Biaxial strain in the (001) plane needed for a given mean nearest-neighbour distance in ZnSnAsP (I2_12_12_1)

Search over biaxial strain in the (001) plane for ZnSnAsP (I2_12_12_1). Target mean nearest-neighbour distance: 2.449 Å ± 0.001 Å. Method PBE, program VASP. Runs are possible only at -3, -2, -1 and 0 %.

The first calculation, at 0 %, returns 2.469 Å. As stretching a crystal usually moves its atoms apart, a value that is too high calls for a step toward -1 %. That run gives 2.459 Å. The last two runs put the target at about -2.0 % on a straight line. The closest setting, -2 %, gives 2.449 Å. That meets the target of 2.449 Å within tolerance. Search closed after three runs.